We sought to identify which of 11 crystals that contain lithium has a band gap of 0.40 eV, to within 0.04 eV, by calculating the band gap of one candidate at a time with PBEsol in Elk 10.4.9. The geometries were taken from earlier relaxations performed with LDA.

The mean atomic mass, which is already known for every candidate, is listed below.

```
candidate             mean atomic mass (u)
LiZnN (half-Heusler)                    29
Li2Y (cubic Laves)                      34
LiICl2 (R-3m)                           51
Li2CuBi (Heusler)                       72
Li2AgBi (Heusler)                       83
LiZnP (half-Heusler)                    34
LiZnN (P-43m)                           29
Li2AuBi (Heusler)                      105
NaLi2As (Heusler)                       28
NaLi2Bi (Heusler)                       61
Li2AuAs (Heusler)                       71
```

For crystals that contain lithium, previous calculations indicate that those with a higher mean atomic mass mostly have a smaller band gap, and the next candidate was chosen on this basis.

We began with LiZnN (P-43m), for which the band gap was calculated to be 0.98 eV. Since the value was too high, LiICl2 was calculated next, its mean atomic mass of 51 u being higher. The result was 1.44 eV. LiICl2 did not follow the expected trend and moved the result away from the target. Since the mean atomic mass evidently does not account for everything, further candidates were calculated. With the result above the target, the search moved to Li2AuBi, whose mean atomic mass is higher at 105 u, and obtained 0.00 eV. Joining the last two results by a straight line gives a mean atomic mass of approximately 90 u for the target. The candidate nearest to this, Li2AgBi (83 u), returned 0.00 eV. With the result below the target, the search moved to NaLi2Bi, whose mean atomic mass is lower at 61 u, and obtained 0.38 eV. This crystal thus satisfies the target of 0.40 eV and concludes the search.